I look among 13 aluminium vacancies for one with a defect formation energy of 3.180 eV, to within 0.300 eV. Each candidate is calculated in turn with SevenNet-l3i5 in SevenNet. For each candidate the outward shift of the neighbours is already known from earlier calculations, as follows.

| candidate | crystal structure | defect | mean outward shift of neighbours (Å) |
|---|---|---|---|
| Al2GaN3 | Cm | Al vacancy (site 4 of 4), cell of 35 atoms | 0.23 |
| AlB2AsP2 | Cm | Al vacancy, +3% biaxial strain in the (10-10) plane, cell of 23 atoms | -0.20 |
| InAlSb2 | R3m | Al vacancy, cell of 27 atoms | -0.20 |
| Al3Ga2As5 | R3m | Al vacancy (site 3 of 3), cell of 29 atoms | -0.24 |
| Sc2AlGaO6 | R3 | Al vacancy, cell of 39 atoms | 0.22 |
| Al5NiPt2Ru2 | P4mm | Al vacancy (next to 6 Al, 4 Pt and 4 Ru), cell of 39 atoms | -0.02 |
| Al4InSb5 | R3m | Al vacancy (site 4 of 4), cell of 29 atoms | -0.50 |
| Al6CuRu5 | Cmmm | Al vacancy (next to 6 Al and 8 Ru), cell of 23 atoms | -0.03 |
| Al3In3AsP5 | P3m1 | Al vacancy (site 2 of 3), cell of 35 atoms | -0.11 |
| Al2Ru | I4/mmm | Al vacancy, cell of 26 atoms | -0.06 |
| Al2In2As3P | R3m | Al vacancy (next to 1 As and 3 P), cell of 31 atoms | -0.53 |
| AlMo3 | Pm-3n | Al vacancy, cell of 31 atoms | -0.06 |
| Al2In2AsP3 | Pm | Al vacancy (next to 1 As and 3 P), cell of 31 atoms | -0.55 |

Among aluminium vacancies, a larger outward shift of the neighbours has mostly gone with a higher defect formation energy in earlier results, so I let the outward shift of the neighbours guide my choice.

1. Run 1 is the Al vacancy in AlB2AsP2, giving 0.028 eV.
2. Since the value is too low, I pick the Al vacancy in Al5NiPt2Ru2, whose outward shift of the neighbours is larger at -0.02 Å. Result: 2.853 eV.
3. That is below the target. I move to a larger outward shift of the neighbours and take the Al vacancy in Sc2AlGaO6 (0.22 Å), which gives 10.694 eV.

Stopping the search. The rule I followed, together with the results so far, points to an outward shift of the neighbours between -0.02 Å and 0.22 Å for the crystal I am after. I have no untried candidate in that window. Of everything I computed, the Al vacancy in Al5NiPt2Ru2 came closest, at 2.853 eV.